GeSnO4 (single layer): electron affinity against strain along a shortest lattice vector under uniaxial stress

Aim: find the strain along a shortest lattice vector under uniaxial stress at which GeSnO4 (single layer) has an electron affinity of 5.02 eV (tolerance 0.01 eV). Method: HSE06, run in VASP. Before these runs the structures were relaxed with a different method, PBEsol. Calculations are limited to the settings -1.6, -0.8, 0, +0.8 and +1.6 %.

At +1.6 % the result is 5.13 eV. An end setting was used first and its value is too high. Only one side is left to search, and 0 % comes next, with 5.06 eV. The last two runs, joined by a straight line, meet the target at roughly -0.91 %. Using -0.8 %, the nearest available, gives 5.02 eV. That meets the target of 5.02 eV within tolerance. No further runs needed.